Crystals that contain oxygen: looking for a chosen elastic constant C11

We look for a crystal with an elastic constant C11 of 160.9 GPa, give or take 9.0 GPa, among 10 crystals that contain oxygen. The elastic constant C11 is computed for one candidate after another, with PBE in Quantum ESPRESSO. The table below lists the formation energy for each candidate, taken from earlier calculations.

```
candidate         structure  formation energy (eV/atom)
MgSiO3                  R3c                      -2.582
Li2MgC2O6               R-3                      -1.971
Cs3NbO8               I-42m                      -1.408
CdO             zinc blende                      -0.980
ScGaIn2O6             P-6m2                      -2.063
ScGaO3                  R32                      -2.600
Ba2TiPbO6             Fm-3m                      -2.378
Sc2SeO2              I4/mmm                      -2.872
PbZrO3     cubic perovskite                      -2.412
BaSrSeO              P4/mmm                      -2.050
```

Among crystals that contain oxygen, a higher formation energy has mostly gone with a lower elastic constant C11 in earlier results. We use that to guide the choice.

The first candidate is PbZrO3, and its elastic constant C11 comes out as 291.6 GPa. The value lies above the target, and Li2MgC2O6, whose formation energy of -1.971 eV/atom is higher, is tried next. The result is 165.5 GPa. That fits the target of 160.9 GPa, so this crystal is the answer.